# A search among crystals of space group P4/nmm for a chosen elastic constant C44

Among 12 crystals of space group P4/nmm, I wanted to find one with an elastic constant C44 of 85.85 GPa, allowing 4.00 GPa. Rather than calculating all of them, I computed the elastic constant C44 with PBE in the unnamed code for one candidate after another.

Earlier calculations provide the formation energy of every candidate, and I collect them here.

```
candidate  formation energy (eV/atom)
ScInN2                        -0.7479
LaMgBiSb                      -0.7053
ZrNiP2                        -0.9819
YInN2                         -0.6887
LaAgBiSb                      -0.6943
WSiAs                         -0.0688
LaZnSbS                       -1.0731
MoSiAs                        -0.2613
CaCdPF                        -1.7385
WO3                           -2.1656
TaPO5                         -2.5514
LaZnSbO                       -1.7448
```

To choose among the candidates, I rely on a trend seen in earlier results for crystals of space group P4/nmm: where the formation energy is higher, the elastic constant C44 is mostly higher as well. A first calculation, for LaZnSbO, gives 9.70 GPa. As the value is too low, I went on to MoSiAs, whose formation energy of -0.2613 eV/atom is higher. The calculation gives 87.24 GPa. That matches the target of 85.85 GPa, and the search among the crystals is complete.